Among 8 films that contain rhodium, the aim was a work function of 5.134 eV to within 0.030 eV. Each candidate was calculated in turn with PBE in the unnamed code. Each candidate's mean nearest-neighbour distance, taken from earlier calculations, is given in the table.

\begin{tabular}{lrrr}
\hline
candidate & crystal structure & film & mean nearest-neighbour distance (Å) \\
\hline
Na2LiRh3O6(010) & C2/m & 4.7 Å & 2.0776 \\
CoRh(11-20) & WC type & 5.3 Å & 2.4695 \\
Pd5Rh(10-10) & – & 14 Å, Rh at the surface & 2.7024 \\
Co4NiRh2(100) & Imm2 & 3.9 Å & 2.3937 \\
Al5Cu3Rh2(010) & Cm & 4.1 Å & 2.4712 \\
Cu2Rh3Ir(100) & – & 13 Å, Cu at the surface & 2.6468 \\
Al2CoRh(110) & P4/mmm & 8.3 Å & 2.4765 \\
PtRh(101) & P4/mmm & 20.3 Å & 2.7384 \\
\hline
\end{tabular}

Among films that contain rhodium, earlier results had shown that the work function was mostly larger where the mean nearest-neighbour distance was larger. We used this to pick candidates.

First, Al2CoRh(110) was calculated and gave 4.835 eV.

This was too low, so the next candidate had a larger mean nearest-neighbour distance: Cu2Rh3Ir(100), at 2.6468 Å. It gave 4.796 eV.

For Cu2Rh3Ir(100), the value went the wrong way, which showed that the mean nearest-neighbour distance was not the only factor. We carried on. Since the result was too low, we chose PtRh(101), with a larger mean nearest-neighbour distance of 2.7384 Å. It gave 5.412 eV.

A straight line through the last two results put the target at a mean nearest-neighbour distance of about 2.6971 Å. Of those left, Pd5Rh(10-10) came nearest, at 2.7024 Å, and gave 5.123 eV.

This crystal was the one sought, which ended the search.